We seek, among 16 crystals of two elements, a crystal with a transverse speed of sound of 1.979 km/s. A deviation of 0.100 km/s is accepted. Each candidate is calculated separately with PET-OMat-S, using UPET 0.3.1. For each candidate, the mean nearest-neighbour distance has already been calculated. We collect these values here.

| candidate | structure | mean nearest-neighbour distance (Å) |
|---|---|---|
| Ta3Nb | Fm-3m | 2.8740 |
| BeNi | CsCl type | 2.2544 |
| Nb6W | Fmmm | 2.8134 |
| ZrO2 | I4_1/amd | 2.0833 |
| GaN | rock salt | 2.1377 |
| Si4Pb | R3m | 2.4224 |
| RhRu11 | Amm2 | 2.6502 |
| YMg | CsCl type | 3.2887 |
| FeSe | rock salt | 2.5861 |
| NiPt3 | Cu3Au type | 2.7384 |
| Cu3Bi | Pmmn | 2.5948 |
| TlPb | R-3m | 3.5169 |
| Hf2Ta3 | C2/m | 2.8780 |
| YB6 | Pm-3m | 1.8275 |
| TiRe2 | P6_3/mmc | 2.6954 |
| CaAg3 | Cu3Au type | 3.1155 |

Earlier results for crystals of two elements show a pattern. Those with a larger mean nearest-neighbour distance mostly have a lower transverse speed of sound. This guides the choice of candidates.

The starting candidate is Hf2Ta3. The value obtained is 1.444 km/s.

Too low. We move to a smaller mean nearest-neighbour distance and select RhRu11, with 2.6502 Å. There the value is 3.775 km/s.

The last two results define a straight line. It reaches the target at a mean nearest-neighbour distance of about 2.8257 Å. Among those left, Nb6W is closest, at 2.8134 Å, and gives 1.578 km/s.

A straight line through the two latest results suggests a mean nearest-neighbour distance of about 2.7836 Å. Since NiPt3 lies nearest, at 2.7384 Å, it is calculated next. The value is 2.015 km/s.

The result matches the target of 1.979 km/s. This crystal is the one sought.